Target: a density of states near the Fermi level of 0.949 states/eV per atom for LaRu3Si2 (P6/mmm), within 0.007 states/eV per atom. Calculations with PBE in FLEUR search over strain along [0001] under uniaxial stress. Runs can be made at -3, -1.5, 0, +1.5 and +3 % and at no other settings.

A first calculation at 0 % yields 0.902 states/eV per atom. That is too low, and one run does not show which way to go. A second run at -3 % gives 0.800 states/eV per atom.

On a straight line through the last two points, the target lies at about +1.4 %. A run at the nearest setting, +1.5 %, gives 0.916 states/eV per atom. A straight line through the last two runs reaches the target at about +2.8 %. The nearest available setting, +3 %, gives 0.944 states/eV per atom. This is within tolerance of the target, 0.949 states/eV per atom, and the search ends after four runs.